It is to be found which of 8 crystals of space group P4mm that contain carbon reaches a formation energy of 0.441 eV/atom to within 0.030 eV/atom. For this, PBE calculations in GPAW 26.7.0 are run on one candidate at a time.

The following table lists the mean nearest-neighbour distance of the candidates, taken from earlier calculations.

```json
[
  {"candidate": "Zr3Ti3In2C2", "mean nearest-neighbour distance (Å)": 2.353},
  {"candidate": "CsY2AsC", "mean nearest-neighbour distance (Å)": 2.741},
  {"candidate": "MgHfOs2C4", "mean nearest-neighbour distance (Å)": 1.775},
  {"candidate": "Li2Be2TeC", "mean nearest-neighbour distance (Å)": 2.145},
  {"candidate": "Ga2Fe3Co3C", "mean nearest-neighbour distance (Å)": 2.183},
  {"candidate": "NaSr2CBr", "mean nearest-neighbour distance (Å)": 2.737},
  {"candidate": "MgNbOs2C4", "mean nearest-neighbour distance (Å)": 1.760},
  {"candidate": "MgTiOs2C4", "mean nearest-neighbour distance (Å)": 1.749}
]
```

For crystals of space group P4mm that contain carbon, it is known from earlier results that a larger mean nearest-neighbour distance mostly goes with a lower formation energy. Candidates are chosen with this in mind.

A first calculation was made for MgHfOs2C4, giving 0.358 eV/atom.

The value is too low. The search moves to a smaller mean nearest-neighbour distance. For MgTiOs2C4, with 1.749 Å, the result is 0.442 eV/atom.

With this result, the crystal sought is identified, and the search is stopped.